We look for the share of S replaced by O at which Hf2SnS6 (single layer) has a lattice parameter b of 17.7554 Å, within 0.1000 Å. All runs use PBEsol in VASP. Only the settings 0, 16.7, 50, 83.3 and 100 % are available for runs.

The first run, at 100 %, gives 16.7269 Å. Since the first run, at an extreme setting, came out too low, settings on only one side are left. Next: 83.3 %, giving 16.9943 Å.

A linear estimate from the last two runs puts the target near 36 %. We run at 50 %, the closest available setting, and get 17.7831 Å. The target, 17.7554 Å, is met within tolerance. Search complete.